# Finding a crystal with a chosen band gap among crystals of space group P1

We look for a crystal with a band gap of 1.5 eV, give or take 0.1 eV, among 8 crystals of space group P1. The calculations use r2SCAN+D3(BJ) in VASP and are done for one candidate at a time. Before these calculations, the structures were relaxed with a different method, PBEsol.

We already know the mean atomic mass of all candidates:

| candidate | mean atomic mass (u) |
|---|---|
| SiGeN2O | 28.9 |
| GeSeS | 61.2 |
| SiSeS | 46.4 |
| SnSeS | 76.6 |
| Al3GaIn4As4P4 | 64.6 |
| MgHgSi2S5O | 45.7 |
| AlGa3In4As4P4 | 69.9 |
| Al4In6SbAs8P | 77.4 |

Among crystals of space group P1, a higher mean atomic mass mostly goes with a smaller band gap, according to earlier results. This helps us choose the next candidate.

Our first choice is GeSeS, which gives 2.1 eV.

Since the value is too high, we look for a higher mean atomic mass. AlGa3In4As4P4, at 69.9 u, gives 1.0 eV.

The linear estimate from the last two results is a mean atomic mass of about 65.9 u. We take Al3GaIn4As4P4, whose mean atomic mass of 64.6 u is nearest, and obtain 1.5 eV.

That matches the target of 1.5 eV, and the search is complete.